At which share of Ag replaced by Cd does the volume per atom of ScAgSn (P-62m) reach 22.31 Å³, to within 0.09 Å³? We answer this with SevenNet-0 calculations in SevenNet. Keep in mind that runs can be done only at 0, 33.3, 66.7 and 100 %.

Starting at 100 %, we get 23.54 Å³. An extreme setting was used first, and the result was too high. The remaining candidates all lie on one side of it. Next is 66.7 %, with a result of 22.96 Å³. A linear estimate from the last two runs puts the target near 29 %. We run at 33.3 %, the closest setting available, and get 22.36 Å³. This meets the target of 22.31 Å³ within the tolerance, so no further runs are needed. In total the search took three runs.

The following table gives each of these runs in turn, from first to last.

```
share replaced (%)	volume per atom (Å³)
100	23.54
66.7	22.96
33.3	22.36
```